At which pressure does the mean nearest-neighbour distance of ZrHfS4 (P-3m1) come to 2.5411 Å, within 0.0010 Å? To answer this, PBE+D3(BJ) calculations are run in GPAW 26.7.0 at several settings. No run can be made at settings other than 0, 1, 2 and 4 GPa.

Starting at 2 GPa, the calculation returns 2.5360 Å.

So far the value is too low. It is known that pressure usually brings the atoms closer together, and this points to 0 GPa as the next setting. The run there returns 2.5479 Å.

A linear estimate from the last two results places the target near 1.1 GPa. The next run is therefore at 1 GPa, the closest setting available, and it gives 2.5418 Å.

This value matches 2.5411 Å within the tolerance, which ends the search.